Goal: find which of 9 crystals that contain gallium comes to a longitudinal speed of sound of 4.03 km/s, within 0.20 km/s. I ran SevenNet-l3i5 in SevenNet, one candidate after another.

The volume per atom of each candidate is already known from earlier calculations, and I list it in the table below.

| candidate | structure | volume per atom (Å³) |
|---|---|---|
| Ga2CuAuSe4 | I-4 | 24.108 |
| Al2Ga3InN6 | Pm | 12.033 |
| GaCo2As | P2_1 | 12.609 |
| AlGa4N5 | R-3m | 9.485 |
| ScAlGaInSe6 | R3 | 23.688 |
| ScAlGaN3 | Imm2 | 10.036 |
| GaSb | zinc blende | 29.317 |
| Nb3Ga2W3 | R32 | 16.584 |
| MgGaInO4 | Imma | 12.038 |

Earlier results for crystals that contain gallium show that those with a larger volume per atom mostly have a lower longitudinal speed of sound. I used this to guide the choice. First candidate: GaSb, with 2.95 km/s. Too low. I moved to ScAlGaInSe6, whose volume per atom is smaller at 23.688 Å³, and got 4.04 km/s. This is the crystal I was looking for, so the search ends here.